The search concerns 11 crystals that contain copper, and the goal is a density of 11.48 g/cm³, within 0.30 g/cm³. With PET-OMat-S in UPET, the candidates are calculated one at a time.

As a guide, the known mean atomic mass of each candidate is collected in the table that follows.

| candidate | structure | mean atomic mass (u) |
|---|---|---|
| NiCuAg2Au4Sn4 | C2/m | 133.39 |
| Cu2GeSnO6 | R3 | 41.44 |
| TiCuRuW | P4mm | 99.08 |
| NiCu3 | Pmmm | 62.33 |
| Cu2SnP2Cl2 | Fmm2 | 54.09 |
| Co4Cu5Pt3 | Pmm2 | 94.89 |
| Sr2CuO3 | Immm | 47.80 |
| Ti4AlCuSe8 | F-43m | 65.27 |
| Zr2Cu | I4/mcm | 82.00 |
| AlCuBrN | R3m | 46.11 |
| CuAg2Ir3 | P3m1 | 142.66 |

In the search that follows, one guide is the trend seen earlier for crystals that contain copper: where the mean atomic mass is higher, the density is mostly higher as well.

1. We begin with Cu2GeSnO6, which gives 6.43 g/cm³.
2. The result lies below the target. The next candidate therefore has a higher mean atomic mass, namely Zr2Cu at 82.00 u, and gives 7.12 g/cm³.
3. This is too low, so a crystal with a higher mean atomic mass comes next: NiCuAg2Au4Sn4, with 133.39 u. It gives 11.19 g/cm³.

The crystal sought is therefore this one, found within the tolerance of the target after three runs.